### Electron affinity of Mg3HgTe3S (P3m1) as a function of thickness of a film with (11-20) faces

The question addressed is at which thickness of a film with (11-20) faces the electron affinity of Mg3HgTe3S (P3m1) comes to 3.90 eV, within 0.03 eV. It is answered with PBEsol calculations in VASP 6.6.1. Runs are possible only at the following settings: 4.5, 6.7, 8.9 and 11.1 Å.

The search is started at 4.5 Å, where 3.28 eV is obtained. 6.7 Å was chosen next and gave 3.61 eV. It was selected because the first run, made at an extreme setting, gave a value that was too low, which leaves only the settings on one side. The last step went the right way but not far enough, so 11.1 Å, further on, is run next. It gives 3.89 eV. This lies within the tolerance of the target, and the search is stopped here.